This entry determines the strain along [100] under uniaxial stress at which CdZnS2 (P-4m2) attains a band gap of 1.22 eV, within a tolerance of 0.01 eV. The calculations use PBE and were run in CP2K. The available settings are restricted to -4.5, -3, -1.5 and 0 %, and no intermediate values can be computed.

The initial run is made at -4.5 %. It gives 1.15 eV. A value that is too low at the extreme setting used first confines the search to one side. Accordingly, the next run is made at -1.5 % and gives 1.27 eV. Drawing a straight line through the two most recent results, one expects the target at roughly -2.8 %. At -3 %, the nearest setting to this, the value is 1.22 eV. The deviation from the target is within the tolerance, and the search ends here.